## Candidates among crystals of space group C2/m with a prescribed formation energy

Which of 10 crystals of space group C2/m has a formation energy of -1.34 eV/atom, within 0.06 eV/atom? The formation energy is calculated for one candidate at a time, with PET-OMat-S in UPET.

Earlier calculations provide the mean nearest-neighbour distance of every candidate. The values are shown below.

\begin{tabular}{lr}
\hline
candidate & mean nearest-neighbour distance (Å) \\
\hline
W4Mo3 & 2.747 \\
TiTaAl6 & 2.711 \\
Ta4Co7Ni & 2.507 \\
Ti2CrN3 & 2.081 \\
CoNi5 & 2.471 \\
Y5Al3N8 & 2.110 \\
CaHfNi4Si4 & 2.400 \\
Ba4NbSbS8 & 2.689 \\
Ti6CN5 & 2.121 \\
MgPb & 3.185 \\
\hline
\end{tabular}

A trend known from earlier results for crystals of space group C2/m was used: a larger mean nearest-neighbour distance mostly goes with a higher formation energy.

1. The search begins with Ta4Co7Ni, which gives -0.23 eV/atom.
2. The last value lies above the target. Moving to a smaller mean nearest-neighbour distance, Ti2CrN3 (2.081 Å) is calculated, and -1.32 eV/atom is obtained.

The target of -1.34 eV/atom is matched within the tolerance by this crystal, and the search was closed after two runs.